Target: a volume per atom of 16.05 Å³ for SiGe2C (P-4m2), within 0.04 Å³, reached by adjusting the biaxial strain in the (001) plane. Each run is a PBEsol calculation in VASP 6.6.1. Only the settings -2, -1, 0, +1 and +2 % can be used for runs.

The first run is made at 0 %. Result: 16.28 Å³. The value so far is too high. Since stretching a crystal usually gives it more volume, -2 % was run next. It gave 15.85 Å³. A straight line through the two latest results meets the target at about -1.1 %. The setting -1 % is taken as nearest and gives 16.07 Å³. This is within the tolerance of the target, and the search ends.